We search 10 crystals of space group P3m1 that contain selenium for a band gap of 1.32 eV, within 0.05 eV. Each candidate is calculated in turn with HSE06@PBE in GPAW. These calculations start from structures relaxed beforehand with PBEsol.

Each candidate is listed below with its known mean atomic mass.

```json
[
  {"candidate": "Zn5PbTe5Se", "mean atomic mass (u)": 104.26},
  {"candidate": "Zn2CdSe2S", "mean atomic mass (u)": 72.20},
  {"candidate": "CaBeSeS", "mean atomic mass (u)": 40.03},
  {"candidate": "Mg2Cd4Te3Se3", "mean atomic mass (u)": 93.16},
  {"candidate": "ZnBeCdSe3", "mean atomic mass (u)": 70.62},
  {"candidate": "CaZnCdSe3", "mean atomic mass (u)": 75.80},
  {"candidate": "Mg3Te2Se", "mean atomic mass (u)": 67.85},
  {"candidate": "Cd4Pb2SeS5", "mean atomic mass (u)": 91.94},
  {"candidate": "Zn4Te2SeS", "mean atomic mass (u)": 78.47},
  {"candidate": "Zn2Cd4Se3S3", "mean atomic mass (u)": 76.12}
]
```

The choice follows a trend seen in earlier results for crystals of space group P3m1 that contain selenium. Those with a higher mean atomic mass mostly have a smaller band gap.

The first candidate is CaZnCdSe3. Its band gap comes out at 1.84 eV.

This lies above the target. We therefore try Cd4Pb2SeS5, whose mean atomic mass is higher, at 91.94 u. Its result is 1.51 eV.

The last two results suggest, on a straight line, a mean atomic mass of about 101.23 u. So Zn5PbTe5Se comes next, with 104.26 u. It gives 0.93 eV.

By a straight line through the last two results, the target needs a mean atomic mass of about 95.98 u. We pick Mg2Cd4Te3Se3, whose mean atomic mass of 93.16 u is closest. It gives 1.30 eV.

This crystal meets the target of 1.32 eV. No more candidates need testing.